# Adjusting strain along [010] under uniaxial stress to obtain a given minimum direct gap for InAlN2 (Pna2_1)

At which strain along [010] under uniaxial stress does the minimum direct gap of InAlN2 (Pna2_1) reach 1.71 eV, within 0.01 eV? Calculations with LDA in SIESTA are used to answer this. Relaxation of the crystal structures had been carried out with r2SCAN before the present calculations. Calculations are available at -1, 0, +1 and +2 % and at no other settings.

A first calculation is made at −1 % and returns 1.77 eV.

Too high a value from the first run, made at the end of the available range, leaves only one direction open. The next run therefore uses +1 % and gives 1.71 eV.

Here the result agrees with the target of 1.71 eV to within the tolerance, and the search closes after two runs.